A hunt through crystals of the NiAs type for a given minimum optical phonon frequency

Which of 9 crystals of the NiAs type has a minimum optical phonon frequency of 288 cm⁻¹, within 6 cm⁻¹? We calculate the minimum optical phonon frequency for one candidate at a time, with PBEsol in GPAW.

For each candidate, the mean nearest-neighbour distance comes from earlier calculations. They are listed here.

```
candidate  mean nearest-neighbour distance (Å)
NiS                                       2.34
TaN                                       2.22
VN                                        2.05
PtSb                                      2.75
RhB                                       2.12
NbN                                       2.19
FeP                                       2.27
BaS                                       3.18
ZnAu                                      2.64
```

Earlier results give a useful hint, at least for crystals of the NiAs type. The mean nearest-neighbour distances and minimum optical phonon frequencies mostly move in opposite directions. So a candidate with a larger mean nearest-neighbour distance likely has a lower minimum optical phonon frequency. The first candidate is FeP. Its minimum optical phonon frequency comes out at 151 cm⁻¹. Too low. RhB has a smaller mean nearest-neighbour distance, namely 2.12 Å, so it comes next. It gives 211 cm⁻¹. That is too low. So the next crystal should have a smaller mean nearest-neighbour distance. We pick VN, with 2.05 Å. It gives 291 cm⁻¹. That matches the target of 288 cm⁻¹. The search ends here, after three runs.